# Which isotropic strain puts the energy above the undeformed crystal of PbS (rock salt) where we want it

To find the isotropic strain that brings the energy above the undeformed crystal of PbS (rock salt) to 19 meV/atom (within 2 meV/atom), I ran a series of r2SCAN calculations with the unnamed plane-wave code. The choice is limited to -3, -2.5, -2 and -1.5 %, so any answer has to be one of those.

At -2.5 % the result is 29 meV/atom. The value so far is too high. Since the energy rises as the crystal is deformed further, the next setting to try is -1.5 %, and that gives 10 meV/atom.

The target now lies between the results at -2.5 % and -1.5 %, so the next run is at -2 %, in between. It gives 18 meV/atom. That is within the tolerance, so the search stops here.